**The density of GaAl3N4 (P3m1) as a function of biaxial strain in the (0001) plane**

At what biaxial strain in the (0001) plane does GaAl3N4 (P3m1) attain a density of 4.055 g/cm³, to within 0.020 g/cm³? Calculations with PBEsol in VASP are used to answer this. Within this study, a crystal can be evaluated at -1.5, 0, +1.5 and +3 % only.

The first run, at 0 %, gives 4.013 g/cm³.

So far the value is too low. It is known that stretching a crystal usually lowers its density. The search therefore moves to −1.5 %, and the result is 4.103 g/cm³. Although 4.055 g/cm³ lies between the results for −1.5 % and 0 %, which are adjacent among the available settings, neither result falls within the tolerance. Of the two, 0 % comes closest, with 4.013 g/cm³. Interpolating linearly gives an estimate of about −0.7 %.